# Tuning the density of TiMo3N4 (P2/m) by biaxial strain in the (001) plane

This exercise finds the biaxial strain in the (001) plane giving TiMo3N4 (P2/m) a density of 8.216 g/cm³, within 0.020 g/cm³. All runs are PBEsol calculations in Quantum ESPRESSO 7.5. The choice of settings is limited to -0.8, 0, +0.8 and +1.6 %.

The first run, at 0 %, gives 8.417 g/cm³.

It is known that stretching a crystal usually lowers its density. The value so far is too high, so the next run uses +1.6 %, with a result of 8.216 g/cm³. The value is close enough to the target, so the search ends after two runs.